### Finding the biaxial strain in the (0001) plane that gives Sc2AlInO6 (R3) the wanted band gap

For Sc2AlInO6 (R3), I searched for the biaxial strain in the (0001) plane that gives a band gap of 3.096 eV, within 0.030 eV. The runs used PBE in GPAW. At the moment the only settings I can compute are -2, -1, 0, +1 and +2 %.

I started at +1 %. That gives 3.284 eV.
The value is above the target. With a single run the direction is unclear, so I tried +2 %. That gives 3.087 eV.
This is close enough to 3.096 eV. The search ends after two runs.
An interpolation between the runs places exactly 3.096 eV near +1.95 %.